The density of AlGa3O6 (Cm) as a function of biaxial strain in the (001) plane

For AlGa3O6 (Cm), the task is to locate the biaxial strain in the (001) plane that gives a density of 5.27 g/cm³, with a tolerance of 0.01 g/cm³. The runs are done with PET-MAD-S 1.6 in UPET 0.3.1. Runs exist for 0, +1, +2 and +3 % and for no other settings, so the question has to be answered on this grid.

At +1 %, the starting point, the result is 5.34 g/cm³.
As stretching a crystal usually lowers its density, and the present value is too high, the search moves towards +3 %. With this setting we obtain 5.19 g/cm³.
Drawing a straight line through the last two results, we expect the target near +1.9 %. We run the closest available setting, +2 %, and obtain 5.26 g/cm³.
The result therefore meets the target of 5.27 g/cm³ within the tolerance, and we end the search.